# Tuning the lattice parameter a of ZrPbS3 (Pnma) by share of Zr replaced by Hf

The aim was to find the share of Zr replaced by Hf at which the lattice parameter a of ZrPbS3 (Pnma) reached 8.5520 Å, within 0.0030 Å. This was done with PET-OMAD-S+D3(BJ) calculations in UPET 0.3.1. Runs were possible at 0, 25, 50, 75 and 100 % and at no intermediate or further settings.

The first value obtained, at 100 %, was 8.5984 Å. At the outermost setting the value was too high. This left the settings on one side only, and of these 50 % was taken next. It gave 8.5470 Å. The results at 50 % and 100 % bracketed the target, and a run at 75 %, between them, gave 8.5534 Å. That value was close enough to 8.5520 Å, and no further runs were made. In total the search took three runs.